For ScAlN2 (C2/m), we search for the strain along [001] under uniaxial stress that brings the band gap to 1.843 eV. A result within 0.010 eV counts as a match. The method is HSE06, and the program is the unnamed code. Before these calculations, the structures had been relaxed with a different method, PBEsol. The runs are limited to -3, -2, -1 and 0 %.

The first result, at 0 %, is 1.907 eV. The search started at one end of the range, and the result was too high. That leaves only the settings on one side. I chose −2 % for the next run. The result was 1.780 eV. The last two runs give a linear estimate of about −1.0 %. The nearest available setting is −1 %. It gives 1.845 eV. That is close enough to the target of 1.843 eV. The search stops here.